### Finding the share of Hf replaced by Zr that gives BaSrHf2O6 (Cmcm) the wanted band gap

The question is simple to state: what share of Hf replaced by Zr gives BaSrHf2O6 (Cmcm) a band gap of 4.244 eV, to within 0.020 eV? Calculations with r2SCAN in VASP provide the answer. I can only run the calculation at the following settings: 0, 25, 50, 75 and 100 %.

I start with a run at 50 % and obtain 4.129 eV. Since the result lies below the target and one run says nothing about the direction, I add a run at 0 %, which gives 4.383 eV. Fitting a straight line through the two latest runs, I estimate 27 %. At 25 %, the closest setting available, the value is 4.237 eV. This result lies within the tolerance of the target value, so no further run is needed.

The table below lists all the runs I have just described, in the order in which I made them.

```
share replaced (%)  band gap (eV)
50                          4.129
0                           4.383
25                          4.237
```